We have 9 films that contain silver and want the one whose ionisation energy is 4.8 eV, give or take 0.1 eV. Each candidate is calculated separately with PBE in CP2K. Previous calculations have already provided the band gap of all candidates, as shown here:

| candidate | crystal structure | film | band gap (eV) |
|---|---|---|---|
| Cd2AgAuSb2(11-20) | R3m | 4.7 Å | 1.31 |
| Ag2BrCl(11-20) | R-3m | 6.1 Å | 0.72 |
| SrAgSeF(100) | P4/nmm | 4.2 Å | 1.10 |
| LiAgF2(110) | I-42d | 9.2 Å | 1.90 |
| Ga2Ag2SeS3(110) | – | 8 Å, Se at the surface | 1.65 |
| KIn2AgSe2(11-20) | P-3m1 | 8.1 Å | 0.56 |
| NaAgBrCl(11-20) | R3m | 8.3 Å | 2.43 |
| AgSnSe2(11-20) | R-3m | 8.1 Å | 0.35 |
| Ag4GeCS6(010) | Cm | 11.8 Å | 0.71 |

A rule of thumb from earlier work on films that contain silver: where the band gap is larger, the ionisation energy is mostly higher. This guides the choice here. For LiAgF2(110), the first one tried, the ionisation energy is 6.3 eV. That is too high, so the next candidate should have a smaller band gap: KIn2AgSe2(11-20), with 0.56 eV. It gives 3.9 eV. A straight line through the last two results puts the target at a band gap of about 1.06 eV. Of the remaining candidates, SrAgSeF(100) comes nearest (1.10 eV), and it gives 4.6 eV. Fitting a straight line to the last two results gives a band gap of about 1.25 eV. The remaining candidate closest to that is Cd2AgAuSb2(11-20) (1.31 eV), and it comes out at 4.9 eV. So this crystal is the one, found after four runs.